This part searches for a value of the pressure that brings the volume per atom of TiNiGe (half-Heusler) to 14.556 Å³. Results within 0.050 Å³ count as a match. The method is r2SCAN, and the program is GPAW. Results can be computed for 0, 3, 6 and 12 GPa, but not for any other setting.

The first calculation is at 0 GPa. The result is 14.789 Å³.

So far the result is too high. Since pressure lowers the volume per atom, the next setting should be 6 GPa. The run with 6 GPa gives 14.290 Å³.

I drew a straight line through the last two results. It meets the target at about 2.8 GPa. The nearest setting is 3 GPa, which gives 14.529 Å³.

This result is within the tolerance of the target. The search ends here.